**Selecting from crystals of space group P3_121 by target band gap**

Target: a band gap of 4.9 eV, within 0.2 eV, among 12 crystals of space group P3_121. Each candidate is calculated in turn using HSE06@PBE in GPAW 26.7.0. Each structure had first been relaxed with r2SCAN.

Listed below is the mean atomic mass of each candidate, known beforehand.

```
candidate  mean atomic mass (u)
BAsO4                     24.95
AlNO4                     17.50
ZrO2                      41.07
InPO4                     34.96
CdF2                      50.14
SiSe2                     62.01
Se                        78.97
BPO4                      17.63
InSbO4                    50.10
Te                       127.60
HfO2                      70.16
HgSe                     139.78
```

In crystals of space group P3_121, as earlier results show, a smaller band gap mostly accompanies a higher mean atomic mass. The search uses this as a guide.

1. The first candidate is Se, with a band gap of 1.7 eV.
2. The last result is too low, so a crystal with a lower mean atomic mass comes next: InPO4, at 34.96 u. It gives 5.0 eV.

At 5.0 eV, InPO4 reaches the target of 4.9 eV after two runs.